Our goal is a crystal with a band gap of 1.13 eV, allowing 0.07 eV either way. There are 12 films that contain indium to choose from, and each calculation, done with PBE in CP2K 2026.2, covers one of them. Here is the mean nearest-neighbour distance of each candidate, taken from earlier calculations.

```
candidate         crystal structure                     film  mean nearest-neighbour distance (Å)
InTe(001)                 rock salt                    9.4 Å                                 3.12
AlGa2InO6(100)                    –  12 Å, In at the surface                                 1.88
In3SbAsP(010)                  Imm2                    6.6 Å                                 2.68
YInN2(110)                   P4/mmm                   11.9 Å                                 2.36
InP(10-10)                 wurtzite                   10.8 Å                                 2.55
GaInAsP(11-20)                 P3m1                    4.1 Å                                 2.41
In2PN(11-20)                   P3m1                    7.8 Å                                 2.24
GaIn2As2P(11-20)               P3m1                    4.2 Å                                 2.49
Ti3In(0001)                P6_3/mmc                    7.1 Å                                 2.89
GaInAs2(11-20)                  R3m                    6.2 Å                                 2.54
InBP2(11-20)                    R3m                    3.6 Å                                 2.05
Sc4InN5(010)                   Immm                    4.6 Å                                 2.17
```

For films that contain indium, earlier results show the mean nearest-neighbour distance and the band gap mostly moving in opposite directions, so a larger mean nearest-neighbour distance suggests a smaller band gap. That guides our choice.

We start with Ti3In(0001), which gives 0.00 eV. This is too low, so a crystal with a smaller mean nearest-neighbour distance is chosen next: YInN2(110), with a mean nearest-neighbour distance of 2.36 Å. It gives 0.00 eV. Since the result is too low, InBP2(11-20) comes next. Its mean nearest-neighbour distance of 2.05 Å is smaller. The calculation gives 1.17 eV. This crystal fits the target, and the search is done.